**A target density among crystals that contain chlorine**

Which of 12 crystals that contain chlorine has a density of 3.52 g/cm³, within 0.10 g/cm³? The density is calculated with PBE in the unnamed code, one candidate at a time. The mean atomic mass of every candidate is known beforehand:

```
candidate,structure,mean atomic mass (u)
Sn6As3I2Cl,C2/m,102.2
BaClF,P4/nmm,63.9
BaCa3Cl4F4,I4mm,39.6
FeNiCl4,Cmmm,42.7
La2Mn2N3Cl3,P-6m2,53.6
InCl,Cmcm,75.1
Cs4NbBiBr9Cl3,Cm,92.2
LuTaP2Cl2,R-3m,81.5
Ag3Br2Cl,P-3m1,86.5
Ag2Cl,CdI2 type,83.7
Sc2Mn2N3Cl3,P-6m2,34.8
NaH2ClO,Cmcm,15.3
```

The search relies on a trend seen in earlier results for crystals that contain chlorine. Those with a higher mean atomic mass mostly have a higher density. The first calculation, for Sn6As3I2Cl, gives 5.56 g/cm³. That is too high, so the next candidate has a lower mean atomic mass: BaClF, with 63.9 u. It gives 4.43 g/cm³. Joining the last two results by a straight line suggests a mean atomic mass of about 33.1 u. Sc2Mn2N3Cl3, at 34.8 u, is the nearest remaining candidate and gives 3.57 g/cm³. That matches the target of 3.52 g/cm³, so this is the crystal sought. The search stops here.